We look for a formation energy of −0.59 eV/atom, within 0.03 eV/atom, among 9 crystals that contain tantalum, calculating one candidate at a time with PET-OMat-S in UPET 0.3.1.

We start from the mean nearest-neighbour distance values of the candidates, which come from earlier calculations:

\begin{tabular}{lr}
\hline
candidate & mean nearest-neighbour distance (Å) \\
\hline
Ta4Nb4P7C (Imm2) & 2.460 \\
Ta2Be (I4/mcm) & 2.537 \\
Ta3NbSi4 (Pmm2) & 2.669 \\
TaNbW (P3m1) & 2.759 \\
Ta4CN2 (I-4m2) & 2.188 \\
TaCo2Ru2W (Imm2) & 2.555 \\
TaMoC2 (R-3m) & 2.212 \\
HfTaSi2 (R-3m) & 2.604 \\
TaAlCoPt (P4mm) & 2.558 \\
\hline
\end{tabular}

Earlier results for crystals that contain tantalum show that those with a larger mean nearest-neighbour distance mostly have a higher formation energy. We use this to guide the choice.

The calculation for Ta2Be, the first candidate, gives −0.17 eV/atom. To come down, we choose TaMoC2, whose mean nearest-neighbour distance is smaller, at 2.212 Å. Its result is −0.26 eV/atom. Too high. We pick a crystal with a smaller mean nearest-neighbour distance, Ta4CN2 (2.188 Å), and get −0.86 eV/atom. Here the search finds nothing. Going by the results and by the rule that guided the search, the mean nearest-neighbour distance of the wanted crystal should lie between 2.188 Å and 2.212 Å. No untried candidate has a mean nearest-neighbour distance in that range. Of all results, the one for Ta4CN2 came closest, at −0.86 eV/atom.